**Matching a target minimum direct gap within a set of crystals that contain silicon**

The task is to find, among 9 crystals that contain silicon, a crystal whose minimum direct gap is 4.80 eV within 0.20 eV. We use PBEsol in GPAW and calculate one candidate after the other. For each candidate, the mean nearest-neighbour distance is known from earlier calculations, as shown in the table.

```
candidate,mean nearest-neighbour distance (Å)
SiGeSnO6 (P2),1.7021
LuScSi2O7 (C2),1.7340
SiGeO4 (P-6m2),1.6474
TiSi3O8 (P3),1.6426
SiGe4 (C2/m),2.4175
Si10Ge5Sn (P1),2.3802
Si3Sn2 (C2/m),2.4488
SiCO4 (I4_1md),1.4165
Cu2HgSiS4 (I-42m),2.2388
```

For crystals that contain silicon, a larger mean nearest-neighbour distance mostly goes with a smaller minimum direct gap, according to earlier results. This helps us decide which candidate to try.

We start with SiGe4. Its minimum direct gap is 0.57 eV. The result is below the target. We therefore pick a crystal with a smaller mean nearest-neighbour distance, TiSi3O8 (1.6426 Å), and get 4.42 eV. Since we are below the target, we move to a smaller mean nearest-neighbour distance and try SiCO4, with a mean nearest-neighbour distance of 1.4165 Å. This gives 4.81 eV. This is within the tolerance, so this crystal is the one we were looking for.